Among 14 crystals that contain magnesium, we look for one whose band gap equals 2.06 eV, within 0.10 eV, calculating one candidate after another with PBEsol+SOC in GPAW. All calculations use structures relaxed beforehand with PBEsol.

Below, each candidate appears with its known mean atomic mass.

| candidate | structure | mean atomic mass (u) |
|---|---|---|
| MgCd3Se2S2 | Cmm2 | 73 |
| CsKMgTe2 | P-4m2 | 90 |
| MgSiAs2 | I-42d | 51 |
| Ca2Mg2ScHfGe4 | Amm2 | 64 |
| MgO | rock salt | 20 |
| MgTe | zinc blende | 76 |
| Mg2ZnCdS4 | Cm | 44 |
| MgS | rock salt | 28 |
| CsKMgSe2 | P-4m2 | 71 |
| MgZnSeS | P3m1 | 50 |
| MgF2 | fluorite | 21 |
| MgScSe2I | I-4m2 | 71 |
| MgCdTe2 | P-4m2 | 98 |
| MgZnTe2 | P-4m2 | 86 |

The search draws on earlier results for crystals that contain magnesium, which show that a higher mean atomic mass mostly comes with a smaller band gap.

A calculation on CsKMgSe2 opens the search and returns 1.42 eV. Too low, so we turn to Ca2Mg2ScHfGe4, whose mean atomic mass of 64 u is lower. It gives 0.00 eV. Contrary to the rule of thumb, Ca2Mg2ScHfGe4 lands further from the target, which shows that the mean atomic mass is not the only factor. We continue. Since the value is too low, the next choice is MgS, with a lower mean atomic mass of 28 u. The calculation returns 2.71 eV. A linear estimate from the last two results points to a mean atomic mass near 37 u. The closest remaining candidate is Mg2ZnCdS4, at 44 u, and it yields 2.06 eV. That identifies the crystal in question, which ends the search after four runs.